The task is to find which of 14 films that contain oxygen has an electron affinity of 4.347 eV, within 0.200 eV. The electron affinity is computed with LDA in Quantum ESPRESSO, one candidate at a time.

From earlier calculations, the band gap of each candidate is already known:

| candidate | crystal structure | film | band gap (eV) |
|---|---|---|---|
| NbBO4(110) | I4_1/amd | 4.4 Å | 2.5 |
| Li2NbBiO6(11-20) | R-3 | 7.7 Å | 1.1 |
| SiO2(001) | P4_12_12 | 5.1 Å | 3.4 |
| Cu3AgO2(110) | Cmce | 8.7 Å | 0.3 |
| ZrO2(100) | P4_2/nmc | 5.3 Å | 2.5 |
| ZnO(100) | P4_2/mnm | 8.3 Å | 1.2 |
| KScO2(11-20) | R-3m | 7.9 Å | 2.7 |
| HfO2(100) | P4_2/nmc | 19.5 Å | 3.7 |
| LiAsO3(11-20) | R-3 | 7.2 Å | 2.7 |
| SrTiO3(100) | I4/mcm | 8.2 Å | 2.5 |
| La2AlGaO6(11-20) | R-3 | 10.8 Å | 3.3 |
| ScInO3(11-20) | R3c | 10.7 Å | 2.4 |
| SiGeO4(100) | Pmn2_1 | 6.9 Å | 1.2 |
| Na2SO4(010) | Fddd | 11.9 Å | 4.6 |

We rely on a trend seen earlier for films that contain oxygen: where the band gap is larger, the electron affinity is mostly smaller. This helps decide which candidate comes next.

The calculation for Cu3AgO2(110), our first candidate, returns 5.543 eV.

That is above the target, so the next candidate should have a larger band gap: ZnO(100), whose band gap is 1.2 eV. It gives 4.728 eV.

Too high. We move to a crystal with a larger band gap, namely ScInO3(11-20) (2.4 eV), which gives 4.486 eV.

The calculation for ScInO3(11-20) gives 4.486 eV, which meets the target. We stop here after three runs.